We looked for the biaxial strain in its plane at which the maximum zone-centre phonon frequency without LO shift of PbO (single layer) comes to 453 cm⁻¹, give or take 1 cm⁻¹. All runs were done with PBE in VASP. We only have calculations at -0.5, 0, +0.5 and +1 %, so those are the settings to choose from.

A first calculation at 0 % comes out at 458 cm⁻¹.

This is too high. A single run can't tell us which way to move, so the next run is at +0.5 %, giving 453 cm⁻¹.

That counts as a match for the target, and the search ends here after two runs.